# Finding the thickness of a film with (001) faces that gives LaBiO4 (C2/c) a chosen minimum direct gap

The question is this. At what thickness of a film with (001) faces does the minimum direct gap of LaBiO4 (C2/c) reach 2.52 eV, within 0.01 eV? We answer it with HSE06 calculations in the unnamed plane-wave code. Runs are only possible at 4.1, 6.2, 8.3 and 10.3 Å.

At 8.3 Å, the starting point, the value is 2.42 eV. That is too low. A second point is needed to see the trend. At 6.2 Å the value is 2.52 eV. The target is met, so the search finishes.